# Looking through crystals of space group P-3m1 for a given formation energy

Of 10 crystals of space group P-3m1, I want the one whose formation energy is -0.7619 eV/atom, within 0.0700 eV/atom. Calculations with PBEsol in Quantum ESPRESSO are done for one candidate at a time. Each candidate's mean atomic mass is already available and appears in the table below.

| candidate | mean atomic mass (u) |
|---|---|
| CrPtSb2 | 122.65 |
| Cs2ScCuCl6 | 58.70 |
| Cs4CuRhC4 | 74.61 |
| Nb7CrN8 | 50.90 |
| In2AgF3 | 65.75 |
| Zr4Sn2CN | 78.54 |
| Al3Pt2 | 94.22 |
| GeSn2Te2Se | 107.37 |
| Ba3Nb2PbO9 | 63.27 |
| CaPb2Sb2 | 139.60 |

For crystals of space group P-3m1, earlier results suggest that a higher mean atomic mass mostly goes with a higher formation energy, and the choice of candidates follows this.

1. The calculation for Zr4Sn2CN, the first candidate, gives -1.0977 eV/atom.
2. That is too low, so the next candidate should have a higher mean atomic mass: Al3Pt2, with 94.22 u. It gives -0.9885 eV/atom.
3. The last two results, on a straight line, call for a mean atomic mass near 126.76 u. CrPtSb2 comes closest with 122.65 u and gives -0.1406 eV/atom.
4. A straight line through the last two results puts the target at a mean atomic mass of about 101.82 u. Of those left, GeSn2Te2Se comes nearest (107.37 u). It gives -0.2709 eV/atom.

Summary after four runs: the search found no crystal. With -0.7619 eV/atom as the target, the search rule and the results in hand place the wanted mean atomic mass between 94.22 u and 107.37 u, and no remaining candidate has a value there. The closest result was -0.9885 eV/atom, for Al3Pt2.